Which of 11 crystals that contain tungsten has a shear modulus of 155.71 GPa, within 6.00 GPa? We calculate the shear modulus of one candidate at a time with PET-MAD-S 1.6 in UPET.

Earlier work has calculated the formation energy for all candidates. The table lists them.

| candidate | formation energy (eV/atom) |
|---|---|
| W6Mo (C2/m) | -0.0039 |
| NbAl10W (P312) | -0.2078 |
| VW2Si4Ge2 (Fmmm) | -0.1996 |
| Nb2WCN2 (C2) | -0.8290 |
| TaWCN (Pmn2_1) | -0.6632 |
| ZrNb3WC5 (R3m) | -0.5968 |
| WMo2N3 (P6_3/mmc) | -0.4471 |
| HfW2SnSe8 (C2/m) | -0.6169 |
| TiAlCuW (F-43m) | 0.1184 |
| TaWSi2Ge2 (P4mm) | -0.1420 |
| NbW6 (Fmmm) | -0.0162 |

Earlier results for crystals that contain tungsten show that those with a higher formation energy mostly have a lower shear modulus. This trend guides the choice of candidates.

We begin with NbAl10W, which gives 66.49 GPa.

Since the value lies below the target, we choose TaWCN for its lower formation energy, -0.6632 eV/atom. Its result is 193.65 GPa.

A linear estimate from the last two results points to a formation energy near -0.5273 eV/atom. The closest candidate left is ZrNb3WC5, at -0.5968 eV/atom, which yields 158.42 GPa.

With that, the search finds its crystal and ends.